This part of the data set looks for a crystal among 11 crystals that contain nitrogen whose minimum direct gap is 2.384 eV, to within 0.070 eV. Candidates are calculated one after the other with PBE+D3 in CP2K. Structural relaxation was done in a separate, earlier step with r2SCAN, and the values here were computed on the resulting structures. The table below gives the mean atomic mass of each candidate, which was already known before the search began.

```
candidate  structure  mean atomic mass (u)
Ge3N4          Fd-3m                    39
LiNO3            R3m                    14
SrZn2N2        P-3m1                    49
Ge3N4           P31c                    39
InAlN2            Cm                    42
AgNO3            R3m                    34
KNa2BN2       I4/mmm                    21
AlB3P2N2          Cm                    19
KCu2BN2       I4/mmm                    34
Ge3N4          I-43d                    39
NaNO3            R3m                    17
```

Among crystals that contain nitrogen, earlier results indicate that a higher mean atomic mass mostly goes with a smaller minimum direct gap, so the search was steered by the mean atomic mass of each candidate.

For Ge3N4 (I-43d), the first crystal tried, the result is 1.944 eV. Being below the target, this calls for a lower mean atomic mass. The next candidate is therefore AgNO3, whose mean atomic mass of 34 u leads to 2.194 eV. The value falls short, so KNa2BN2 is calculated next, as its mean atomic mass of 21 u is lower. This gives 2.374 eV. This crystal is the one that was looked for, and the search stopped here.